The target is a band gap of 3.67 eV, within 0.10 eV. There are 10 crystals that contain silicon to choose from. Each is calculated in turn with PBE in ABINIT 10.8.3. For each candidate, the known mean atomic mass is shown in the table.

| candidate | mean atomic mass (u) |
|---|---|
| Li2Al2SiGe3O12 (P1) | 25.3 |
| Si2Ge (I-4m2) | 42.9 |
| SiGe3Sn2N8 (Pm) | 42.5 |
| V12Si2GeSn (Fm-3) | 53.7 |
| MgZnSiGeO6 (R3) | 28.6 |
| HfTiSi4 (Amm2) | 56.4 |
| SiGe2Sn (P-4m2) | 73.0 |
| SiGe (wurtzite) | 50.4 |
| Si4Ge3C3 (Imm2) | 36.6 |
| WMoSi4 (C2/m) | 65.4 |

Earlier results for crystals that contain silicon show a trend. Those with a higher mean atomic mass mostly have a smaller band gap. We use this to guide the choice.

SiGe is the first candidate. It gives 0.38 eV.

The result is below the target. The next choice is Li2Al2SiGe3O12, with a lower mean atomic mass of 25.3 u. It gives 3.64 eV.

This is the crystal we were looking for. No more candidates are needed.